Problem: which of 11 crystals that contain gadolinium has a Debye temperature of 549.4 K within 10.0 K? The Debye temperature is calculated one candidate at a time with PBEsol in the unnamed code.

Known mean nearest-neighbour distance of the candidates (earlier calculations):

| candidate | mean nearest-neighbour distance (Å) |
|---|---|
| GdBi (rock salt) | 3.1482 |
| GdSb (rock salt) | 3.0860 |
| GdY3Sc4O12 (Pm) | 2.1079 |
| Ce2GdO3 (P-3m1) | 2.4195 |
| GdGa3O6 (C2/m) | 1.9036 |
| GdP (rock salt) | 2.8262 |
| Gd3GaO6 (R3) | 2.0957 |
| GdYSc2O6 (Pmn2_1) | 2.1101 |
| Gd4BiSbN4 (P4/mmm) | 2.5000 |
| Gd2O3 (R-3c) | 2.2624 |
| Gd4BiSbO4 (P4/mmm) | 2.4901 |

Rule from earlier results, limited to crystals that contain gadolinium: a larger mean nearest-neighbour distance mostly goes with a lower Debye temperature. This rule guides the choice. The first candidate is GdY3Sc4O12, with a Debye temperature of 573.7 K. The value is above the target, which calls for a larger mean nearest-neighbour distance. GdYSc2O6, at 2.1101 Å, gives 550.0 K. The target of 549.4 K is met by GdYSc2O6, at 550.0 K, after two runs.